From 13 crystals that contain aluminium, a crystal is to be identified whose band gap is 5.62 eV, within 0.20 eV. The band gap is obtained one candidate at a time from r2SCAN+D3(BJ) calculations in GPAW. Prior to the calculations, each crystal structure had been relaxed with PBEsol.

The table below lists the mean atomic mass of each candidate, which is already known.

| candidate | mean atomic mass (u) |
|---|---|
| AlGa3Sb2P2 (Pmm2) | 68 |
| AlN (wurtzite) | 20 |
| Al8AsP7 (R3) | 32 |
| AlP (zinc blende) | 29 |
| Al2O3 (C2/m) | 20 |
| AlGaAu (half-Heusler) | 98 |
| MgAl2Ga2CdO8 (Imm2) | 33 |
| AlAs (zinc blende) | 51 |
| Al4GaAs5 (Imm2) | 55 |
| AlIn3P4 (I-42m) | 62 |
| Al2Cu (Immm) | 39 |
| Al2BAs3 (Imm2) | 48 |
| AlCuO2 (R-3m) | 31 |

The choice is guided by earlier results for crystals that contain aluminium: where the mean atomic mass is higher, the band gap mostly takes a smaller value.

1. The search begins with AlAs. Its band gap is calculated to be 1.82 eV.
2. The result lies below the target. The next choice is therefore Al2O3, whose mean atomic mass of 20 u is lower. Its result is 5.53 eV.

This crystal therefore satisfies the condition, and the search ends after two runs.